# Selecting from point defects in crystals that contain arsenic by change in volume per atom

Which of 12 point defects in crystals that contain arsenic has a change in volume per atom of 3.280 %, within 0.100 %? We calculate the change in volume per atom with r2SCAN in VASP, one candidate at a time. The starting point is the distance to the site's neighbours of each candidate, which earlier calculations supply as follows.

```
candidate     crystal structure                      defect  mean distance to neighbours (Å)
AlIn4As3P2                  R3m  Sn-doped, cell of 30 atoms                            2.651
Ga4In2Sb5As                  Pm                      20% Sn                            2.749
K3Ag3As2                   R-3m  Si-doped, cell of 32 atoms                            2.501
In6Sb5As                   P3m1                    6.67% Sn                            2.786
As2PN5                       Cm                      25% Ge                            1.806
Nb3AsP2                    Imm2                    16.7% Pb                            2.746
In6AsN5                      R3                    16.7% Ti                            1.969
Nb3As                     Pm-3n                      25% Ge                            2.867
In3SbAsP                     Pm  Te-doped, cell of 24 atoms                            2.908
Ga3InAs4                  P-43m                      25% Si                            2.455
Ga3In2Sb2As3                R3m  Si-doped, cell of 30 atoms                            2.498
AlIn4Sb4As                  R3m  Cd-doped, cell of 30 atoms                            2.784
```

For point defects in crystals that contain arsenic, previous results indicate that distance to the site's neighbours and change in volume per atom mostly rise together, so that a larger distance to the site's neighbours points to a larger change in volume per atom. This serves as a guide in the search. The search starts with Cd-doped AlIn4Sb4As. Its change in volume per atom is -0.530 %. Too low a value calls for a larger distance to the site's neighbours. With 2.908 Å, Te-doped In3SbAsP fits, and its calculation yields 3.293 %. Here the result agrees with the target of 3.280 %, which identifies this crystal as the one sought.